## A target formation energy among crystals that contain niobium

To find which of 13 crystals that contain niobium reaches a formation energy of -1.0738 eV/atom within 0.1000 eV/atom, calculations with LDA in VASP are made candidate by candidate.

Listed below is the volume per atom of each candidate, taken from earlier calculations.

```
candidate          volume per atom (Å³)
YNbSiGeO8 (I-4m2)                  11.2
Nb4ZnPt (C2/m)                     16.3
TaNbV2O8 (C2/m)                    10.6
NbWMo (P-3m1)                      15.9
Nb2GeC (P3m1)                      16.3
HfNbN2 (P4/mmm)                    10.7
NbAl6Co (C2/m)                     14.3
Zr2HfNbSi4 (Pm)                    16.3
HfNbCN (P-6m2)                     13.1
TaNbO5 (Amm2)                      13.5
SrNbAsS6 (P312)                    22.8
KLiNb2S6 (R32)                     20.2
ZrNbO4 (P2_1)                      10.9
```

Since earlier results for crystals that contain niobium show a larger volume per atom mostly going with a higher formation energy, the candidates are chosen accordingly. The first candidate is HfNbN2, and its formation energy comes out as -1.8215 eV/atom. That is too low, so a crystal with a larger volume per atom comes next: TaNbO5, whose volume per atom is 13.5 Å³. It gives -3.1096 eV/atom. For TaNbO5, the result moved away from the target, against the rule of thumb, so the volume per atom is evidently not all that counts. The search goes on. With the result below the target, KLiNb2S6 is chosen for its larger volume per atom of 20.2 Å³. It gives -1.0237 eV/atom. The crystal thus meets the target within the tolerance, and the search ended.